Calculations with PBEsol in GPAW 26.7.0 were run for Si3Ge3N8 (P-6) to find the share of Si replaced by Sn giving a mean nearest-neighbour distance of 1.8074 Å, within 0.0070 Å. Runs were limited to 0, 33.3, 66.7 and 100 %, and the answer was sought among these settings only.

A first run was made at 0 %. It gave 1.7721 Å. The opening run sat at one end of the range of settings, and its result was too low. That left settings on one side only, and the run at 33.3 % that followed gave 1.8061 Å. With this result inside the tolerance, the search was complete after two runs.